Searching crystals of four elements for a chosen minimum direct gap

Among 9 crystals of four elements, which has a minimum direct gap of 3.820 eV? We accept a deviation of 0.100 eV. The minimum direct gap comes from PBE calculations in VASP, one candidate at a time. Each candidate's formation energy, taken from earlier calculations:

```
candidate          formation energy (eV/atom)
CsGaTeSe (Fmmm)                         -0.81
LuYTa2O8 (P2)                           -3.29
Sr2HfGeO6 (Fm-3m)                       -2.83
AlGa3B2P6 (Cm)                          -0.28
Zn3CdTeSe3 (Pmm2)                       -0.61
CeCuGeH (P-3m1)                         -0.57
Sc2AlGaN4 (R3m)                         -1.20
Mg3Zn4CdTe8 (Pm)                        -0.60
LaLuNb2O8 (C2)                          -3.19
```

A guide for crystals of four elements: when the formation energy is higher, the minimum direct gap is mostly smaller. Earlier results show this.

The first candidate is Zn3CdTeSe3. Its minimum direct gap comes out as 0.701 eV.

The result falls short of the target, so a lower formation energy is needed. LaLuNb2O8 has -3.19 eV/atom and gives 3.778 eV.

This crystal fits. No further candidate is needed.